# Finding the pressure that gives ZrO2 (fluorite) the wanted mean nearest-neighbour distance

I want to find the pressure at which ZrO2 (fluorite) has a mean nearest-neighbour distance of 2.2156 Å, to within 0.0010 Å. The runs use PBE in VASP. Runs are possible only at the following settings: 0, 2.5, 5, 7.5 and 10 GPa.

Starting at 10 GPa, the calculation gives 2.1876 Å. So far the result is too low. It is known that pressure usually brings the atoms closer together. That points to 7.5 GPa as the next setting, and it gives 2.1943 Å.

A linear estimate from the last two points puts the target near -0.4 GPa. I run at 0 GPa, the closest setting, and get 2.2163 Å. This meets the target of 2.2156 Å within the tolerance, which ends the search.